### Which share of Mn replaced by Ti gives the wanted lattice parameter b for Ca2Mn3O8 (C2/m)

I looked for the share of Mn replaced by Ti at which Ca2Mn3O8 (C2/m) has a lattice parameter b of 5.8084 Å, within 0.0050 Å. The runs used PBEsol in VASP. Keep in mind that the settings are limited to 0, 33.3, 66.7 and 100 %.

I began with a run at 33.3 %. It came out at 5.8234 Å. The value was too high. With one point I didn't know the direction, so I tried 100 %. That gave 6.0510 Å. The result moved the wrong way. So the next run was at 0 %, on the other side. It gave 5.8111 Å. This lies within the tolerance of the target. The search took three runs.